The task is to find the strain along [0001] under uniaxial stress at which Mg2Cd3Te5 (R3m) has a volume per atom of 34.31 Å³, within 0.03 Å³. The runs use r2SCAN in VASP 6.6.1. The set of possible settings is fixed. It consists of -2, -1, 0, +1 and +2 %.

The search begins at −1 %, with a result of 34.48 Å³. Because stretching a crystal usually gives it more volume and the current value is too high, the next setting to try is −2 %. This yields 34.33 Å³. That meets the tolerance, and the search stops after two runs.